Which of 10 crystals of space group P4/mmm has an elastic constant C44 of 21.29 GPa, within 3.00 GPa? We calculated the elastic constant C44 with SevenNet-l3i5 in SevenNet 0.13.0, one candidate at a time.

Earlier calculations provide the mean nearest-neighbour distance for all candidates, as summarised below.

```
candidate	mean nearest-neighbour distance (Å)
Co5Pd	2.49
CsPbIF2	2.88
LiLaTi2O6	2.09
LaFeSO2	2.24
Sr6GaBiO2	2.80
BaSc4Si3	2.87
Mg2SnPCl3	2.70
Sc2TiAlO6	2.01
CaCuSe2	2.61
Nd2Ti2SeO5	2.19
```

Earlier results establish a tendency within crystals of space group P4/mmm: those with a larger mean nearest-neighbour distance mostly have a lower elastic constant C44. The candidates were chosen with this in mind.

1. The first candidate, Sr6GaBiO2, gives an elastic constant C44 of 16.99 GPa.
2. Since the result is too low, Mg2SnPCl3, whose mean nearest-neighbour distance is smaller at 2.70 Å, was calculated next, giving 18.69 GPa.

The target is met by Mg2SnPCl3, which gives 18.69 GPa.